Selection of a crystal from crystals that contain gallium by its band gap

The question is which of 13 crystals that contain gallium has a band gap of 1.4 eV, within 0.2 eV. The band gap is calculated with HSE12s in VASP, one candidate at a time. The geometries come from a prior relaxation with r2SCAN. For each candidate, the mean atomic mass is already known. It is given below.

\begin{tabular}{lr}
\hline
candidate & mean atomic mass (u) \\
\hline
GaAgTe2 (I-42d) & 108 \\
AlGaSbAs (R3m) & 73 \\
AlGaSe5 (I-4) & 70 \\
GaP (zinc blende) & 50 \\
Sc2AlGaN4 (P3m1) & 30 \\
Ga2In2AsP3 (R3m) & 67 \\
La2AlGaO6 (R-3) & 47 \\
Ga3AsP2 (Imm2) & 58 \\
GaInAsN (Pmc2\_1) & 68 \\
Ga4SbAs3 (Amm2) & 78 \\
AgGaS2 (I-42d) & 60 \\
GaInN2 (Cm) & 53 \\
Ga2In2Sb3As (R3m) & 101 \\
\hline
\end{tabular}

Guide for the search: earlier results for crystals that contain gallium. In these, the band gap is mostly smaller where the mean atomic mass is higher.

The first candidate is Sc2AlGaN4. Its band gap comes out as 4.1 eV. The last result is too high. A crystal with a higher mean atomic mass is next. This is Ga2In2AsP3, with a mean atomic mass of 67 u. It gives 1.4 eV. The tolerance is met. This crystal is the result of the search.